This part records a search among 13 crystals of four elements for a minimum direct gap of 1.1 eV, within 0.1 eV. Each candidate was calculated on its own with rVV10 in the unnamed plane-wave code. Here are the candidates with their mean atomic mass, which I had before the search.

```
candidate	mean atomic mass (u)
As4Te4SeS (P2/m)	92
H3C8N2O2 (P2_1)	11
Ge2SnPbSe4 (Pm)	98
ScGeSb3S7 (P3m1)	59
TeH4CN2 (Pnma)	21
LiCoH4O4 (P-1)	13
ScPbAsBr2 (P-6m2)	97
MgCdPb2O4 (I4mm)	77
Sr2NbBiO6 (Pmm2)	57
H4CN2O (Pnma)	8
H2C4NO (P2_1/c)	10
CaCdPF (P4/nmm)	51
GeBi2Sb2Te7 (P-3m1)	136
```

Among crystals of four elements, the earlier calculations mostly pair a higher mean atomic mass with a smaller minimum direct gap. I applied this rule only to crystals of four elements when choosing the next candidate.

For the first candidate, As4Te4SeS, I obtained 0.4 eV. The value lies below the target, so I went on to MgCdPb2O4, whose mean atomic mass is lower (77 u). It gave 0.2 eV. Here MgCdPb2O4 went the wrong way, contrary to the rule of thumb. Clearly more than the mean atomic mass matters, and I went on from there. To bring the value up, I turned to a crystal with a lower mean atomic mass. That was CaCdPF, at 51 u, which gave 1.1 eV. That matches the target of 1.1 eV within the tolerance, which makes this crystal the one sought. The search took three runs.